This section records a search among 11 crystals of space group R-3c for one with a band gap of 2.3 eV, with a tolerance of 0.2 eV. Candidates are calculated one after another with r2SCAN using GPAW 26.7.0.

The table below gives the known mean atomic mass of each candidate.

\begin{tabular}{lr}
\hline
candidate & mean atomic mass (u) \\
\hline
Sc2Se3 & 65 \\
CdPbO3 & 74 \\
TlPbBr3 & 130 \\
CoCO3 & 24 \\
MgCO3 & 17 \\
NbCuO3 & 41 \\
FeBO3 & 23 \\
MgSiO3 & 20 \\
LuPO3 & 51 \\
NaPO3 & 20 \\
MgGeO3 & 29 \\
\hline
\end{tabular}

The choice is guided by earlier results for crystals of space group R-3c: within that group, those with a higher mean atomic mass mostly show a smaller band gap.

The first candidate is NbCuO3, with a band gap of 0.4 eV.

The value is too low. A crystal with a lower mean atomic mass is taken next, MgCO3 (17 u), and gives 5.8 eV.

Joining the last two results by a straight line gives a mean atomic mass of about 33 u for the target. MgGeO3, with 29 u, is the closest of those remaining and gives 3.2 eV.

Summary of the unsuccessful search: according to the rule used and the results to date, the required mean atomic mass lies between 29 u and 41 u. No candidate left untried falls in that range. Closest value: 3.2 eV, obtained for MgGeO3.